At what biaxial strain in the (0001) plane does the mean nearest-neighbour distance of B (R-3m) reach 1.7163 Å, within 0.0010 Å? Calculations with PBEsol in GPAW 26.7.0 answer this. Calculations can be done for -3, -2, -1 and 0 % and for no other setting.

At 0 %, the result is 1.7198 Å.

So far the result is too high. We know that stretching a crystal usually moves its atoms apart. That points to -1 %, which gives 1.7132 Å. No setting meets the target of 1.7163 Å. The neighbouring settings -1 % and 0 % bracket it, but neither result is within the tolerance. The closer one is -1 %, with 1.7132 Å. A straight line between the two results reaches 1.7163 Å at about -0.5 %.